We ask at which strain along [0001] under uniaxial stress the mean nearest-neighbour distance of InAlSb2 (R3m) reaches 2.719 Å, within 0.001 Å. We answer this with PBE calculations in VASP. Calculations are available only at -3, -2, -1 and 0 %.

We start at 0 %. This gives 2.740 Å. The result to date is too high. The next step follows from the fact that stretching a crystal usually moves its atoms apart. Setting −1 % gives 2.732 Å. Fitting a straight line to the last two points gives roughly −2.6 %. The nearest setting we can use is −3 %. It returns 2.718 Å. The target, 2.719 Å, is thus met within the tolerance. In total the search took three runs.